Finding the share of Li replaced by Pb at which Li2ZnCdP2 (P-4m2) reaches a target lattice parameter c

In this protocol the share of Li replaced by Pb is varied until the lattice parameter c of Li2ZnCdP2 (P-4m2), calculated with PET-OMat-S in UPET 0.3.1, matches 6.1423 Å within 0.0200 Å. Within the present set of calculations, the setting can take only the values 0, 6.25, 12.5 and 25 %, and values in between are not accessible.

A first calculation at 25 % gives a value of 6.3074 Å. With the first run placed at the outermost setting and its result above the target, every remaining candidate lies on one side. The next step is 6.25 %, and it gives 6.0476 Å. From a straight line through the last two points, the target should lie at about 13.1 %. The closest setting that can be used is 12.5 %, which yields 6.1397 Å. That is close enough to the target, so the search stops at this point, having taken three runs.